Search among crystals that contain sodium by band gap

This section searches 12 crystals that contain sodium for one with a band gap of 2.15 eV, within 0.20 eV, calculating one candidate at a time with B3LYP in VASP 6.6.1. Geometries come from an earlier relaxation with PBEsol.

Known values of mean atomic mass for all candidates:

```
candidate             mean atomic mass (u)
NaLiO (half-Heusler)                    15
NaLi5Sb2 (P3m1)                         38
NaF (rock salt)                         21
NaBiS2 (Cmmm)                           74
Na2O (antifluorite)                     21
NaMnO2 (P-1)                            27
NaAg2SbTe4 (I-42m)                     109
NaLi2Sb (P6_3mc)                        40
Cs2NaSbCl6 (Fm-3m)                      62
NaTcO4 (I4_1/a)                         31
NaLiGeTeO6 (R3)                         33
Na2PdI6 (Fm-3m)                        102
```

In earlier results for crystals that contain sodium, those with a higher mean atomic mass were mostly the ones with a smaller band gap. This is used to pick the next candidate.

The first candidate is NaAg2SbTe4, with a band gap of 1.23 eV. Since the result is too low, the next candidate has a lower mean atomic mass. Na2PdI6, with 102 u, gives 0.00 eV. With Na2PdI6, the result moved away from the target, so factors other than the mean atomic mass play a part. The search goes on. Since the result is too low, the next candidate has a lower mean atomic mass. NaBiS2, with 74 u, gives 2.03 eV. The target of 2.15 eV is met within the tolerance by this crystal, and no further candidates are needed.